At what biaxial strain in the (0001) plane does the strain normal to the plane of GdScIn (P6_3/mmc) come to −0.379 %, within 0.050 %? To answer this, we carried out MACE-MPA-0 calculations with MACE. Only the settings -1.6, -0.8, +0.8 and +1.6 % are accessible in these calculations.

The first run, at +0.8 %, gives −0.252 %.

At this point the value is too high. It is known that a crystal that is stretched in a plane usually gets thinner across it. Following this, we chose +1.6 %, which gives −0.495 %.

No available setting meets the tolerance. The results for +0.8 % and +1.6 %, which are neighbours, bracket the target of −0.379 %, and of the two, +1.6 % comes closest with −0.495 %. Linear interpolation puts the target at about +1.22 %.